## Which of the films that contain hydrogen has the ionisation energy I was after

Which of 10 films that contain hydrogen has an ionisation energy of 5.57 eV, within 0.10 eV? I worked through them one at a time with PBEsol calculations in the unnamed plane-wave code.

From earlier calculations I already had the band gap of each candidate:

| candidate | crystal structure | film | band gap (eV) |
|---|---|---|---|
| CaPbH4(100) | Pmn2_1 | 9.0 Å | 0.7 |
| Cs2PtH3F3(110) | Fmm2 | 9.3 Å | 2.5 |
| Li2HCl(10-10) | R-3m | 5.8 Å | 3.8 |
| LiH(110) | rock salt | 4.2 Å | 2.5 |
| CdHClO(11-20) | P6_3mc | 9.1 Å | 2.9 |
| Li4HN(110) | I4_1/a | 6.8 Å | 1.8 |
| MgH2(001) | rutile | 13.5 Å | 3.1 |
| HC2N3(110) | Cmc2_1 | 11.6 Å | 3.0 |
| ScZn2Te3H(11-20) | P-6m2 | 7.8 Å | 0.7 |
| Si3SnH(100) | – | 13 Å, H-capped, H at the surface | 0.8 |

Earlier results for films that contain hydrogen suggest that the ionisation energy is mostly higher when the band gap is larger. That guided my choice. The first candidate is LiH(110), and its ionisation energy comes out as 3.92 eV. To bring the value up, Li2HCl(10-10) is chosen for its larger band gap (3.8 eV). Result: 5.52 eV. This crystal is the one I was searching for.